# Choice of biaxial strain in the (001) plane for a set mean nearest-neighbour distance of Ti5NiPd2Si8 (Pm)

This entry seeks the biaxial strain in the (001) plane at which Ti5NiPd2Si8 (Pm) has a mean nearest-neighbour distance of 2.431 Å. A deviation of 0.002 Å is accepted. The runs use r2SCAN in VASP 6.6.1. Each run must use one of the settings -2, -1, 0, +1 and +2 %.

Starting at 0 % gives a value of 2.450 Å.

The result up to now is too high. The relevant fact is that stretching a crystal usually moves its atoms apart. This points toward −2 %. At −2 % the value is 2.431 Å.

The tolerance is met. The search is complete after two runs.